Matching a set band gap across crystals of four elements

The target is a band gap of 2.05 eV, within 0.08 eV. The candidates are 10 crystals of four elements. One candidate at a time is calculated with LDA in VASP 6.6.1.

The table below lists one value per candidate. That value is the formation energy, taken from earlier calculations.

<table>
<tr><th>candidate</th><th>formation energy (eV/atom)</th></tr>
<tr><td>Cs2NiAsI (Ima2)</td><td>−0.6197</td></tr>
<tr><td>CoIrSiGe (Pmn2_1)</td><td>−0.4910</td></tr>
<tr><td>Al2Au2PdSb (P-4m2)</td><td>−0.1694</td></tr>
<tr><td>Sr2ZrHfS6 (I4/m)</td><td>−1.9319</td></tr>
<tr><td>LiLaTi2O6 (Pmm2)</td><td>−3.4648</td></tr>
<tr><td>MgCdPF (P-6m2)</td><td>−1.1936</td></tr>
<tr><td>HfGeSn2O8 (P-1)</td><td>−2.4920</td></tr>
<tr><td>HfTaVN3 (P3m1)</td><td>−1.6111</td></tr>
<tr><td>SrNbSbS6 (P312)</td><td>−0.9105</td></tr>
<tr><td>ZrTiGe2O6 (P4mm)</td><td>−2.5523</td></tr>
</table>

The choice of candidate follows a rule for crystals of four elements. In earlier results, a higher formation energy mostly came with a smaller band gap. Candidate one is SrNbSbS6. The calculated value is 0.00 eV. A result that is too low calls for a lower formation energy. The candidate LiLaTi2O6 has −3.4648 eV/atom. It yields 1.98 eV. With this result the search is complete after two runs. This crystal is the answer.